To establish the pressure that gives SiO2 (P3_121) a lattice parameter c of 5.27 Å, within 0.02 Å, a series of PBE calculations is run in CP2K. Calculations are available only at 0, 5, 10 and 20 GPa.

Starting at 0 GPa, the calculation gives 5.48 Å. Because pressure usually shortens the lattice parameters, a value that is too high points to 10 GPa as the next setting. This run gives 5.26 Å. This lies within the tolerance, and no further runs are required.